Searching crystals of four elements for a wanted formation energy

We search 12 crystals of four elements for a formation energy of -1.893 eV/atom, within 0.100 eV/atom, using MACE-MPA-0 calculations in MACE, one candidate after another.

For each candidate, the mean nearest-neighbour distance was obtained in earlier calculations. The values are collected here.

```
candidate           mean nearest-neighbour distance (Å)
Mg2Zn3CdO6 (Pm)                                   2.145
Ga2Tl2Te3Se (Cmcm)                                2.797
Sc2Al3InN6 (P3m1)                                 1.979
TaRuWMo (F-43m)                                   2.743
HfTa3Si3Ge (Pm)                                   2.538
KTi2AlO6 (Amm2)                                   1.882
Al3Ga2InN6 (Pm)                                   1.926
Zn2SiSnO6 (R3)                                    1.884
Al5Ga3C2O8 (P1)                                   1.830
Ba2LaTaO6 (C2/m)                                  2.203
B4Sb2AsN (R3m)                                    1.955
Lu2Co3Ru3B4 (Cmmm)                                2.260
```

In earlier results for crystals of four elements, crystals with a larger mean nearest-neighbour distance mostly show a higher formation energy. That is the rule used here to select candidates.

1. We start with B4Sb2AsN. Its formation energy comes out as 0.501 eV/atom.
2. That is too high, so the next candidate should have a smaller mean nearest-neighbour distance: Al5Ga3C2O8, with 1.830 Å. It gives -2.039 eV/atom.
3. The last two results, joined by a straight line, point to a mean nearest-neighbour distance of about 1.837 Å. Of those left, KTi2AlO6 with 1.882 Å is nearest. It yields -2.905 eV/atom.
4. For KTi2AlO6, the value moved the wrong way. The mean nearest-neighbour distance alone does not decide the outcome, so we keep going. With the value below the target, Al3Ga2InN6 is chosen for its larger mean nearest-neighbour distance of 1.926 Å. It yields -0.861 eV/atom.
5. The result is too high, so the search moves to a smaller mean nearest-neighbour distance. For Zn2SiSnO6, with 1.884 Å, the value is -1.909 eV/atom.

The search among the candidates therefore ends with this crystal, whose result lies within the tolerance.